Transverse speed of sound of PbF2 (fluorite) tuned by share of Pb replaced by Ba

Aim of this series: the share of Pb replaced by Ba giving PbF2 (fluorite) a transverse speed of sound of 2.11 km/s within 0.03 km/s, found from runs with PBEsol in VASP. Settings available for the runs: 0, 25, 50, 75 and 100 %. Nothing in between could be run.

A first calculation at 0 % gave 1.74 km/s.

The first run had used a setting at one end of the range, and its result was too low. Only settings on one side were left, so 25 % came next. It gave 1.85 km/s.

A linear estimate placed the target at about 84 %. The run was made at 75 % instead, as the nearest possible setting, and gave 2.10 km/s.

That met the target within the tolerance. The search was closed after three runs.